At which biaxial strain in the (100) plane does the mean nearest-neighbour distance of FeB4 (Pnnm) reach 1.7459 Å, within 0.0010 Å? We answer this with PBEsol calculations in VASP. The accessible settings are restricted to -2.4, -1.6, -0.8 and 0 %.

The first run, at 0 %, gives 1.7591 Å.

Because stretching a crystal usually moves its atoms apart, a value that is too high points to -1.6 %. It gives 1.7458 Å.

The result lies within tolerance, so the search stops after two runs.

Interpolation between the runs places exactly 1.7459 Å at about -1.588 %.